Which of 9 crystals that contain tellurium has a band gap of 0.81 eV, within 0.03 eV? The band gap is calculated with PBE in GPAW with local orbitals, one candidate at a time. A relaxation with rev-vdW-DF2 preceded these calculations and provided the crystal structures.

For each candidate, the mean atomic mass is known in advance. It is listed here.

```
candidate	mean atomic mass (u)
Bi2TeSe2 (R-3m)	140.70
WTeSe (P6_3mc)	130.14
ScInGe2Te5 (P3m1)	104.78
WTeSe (Pnnm)	130.14
InGe2SbTe5 (P3m1)	113.32
WTeSe (Pnma)	130.14
WTeSe (P-6m2)	130.14
InGe2BiTe5 (P3m1)	123.01
SnPbTeS (Pmn2_1)	121.39
```

Among crystals that contain tellurium, a higher mean atomic mass mostly goes with a larger band gap, according to earlier results. This helps us choose the next candidate.

A calculation for ScInGe2Te5 comes first and yields 0.00 eV. We are below the target, so we move to WTeSe (P6_3mc), with a higher mean atomic mass of 130.14 u. Its result is 0.82 eV. Since this crystal meets the target, the search is finished after two runs.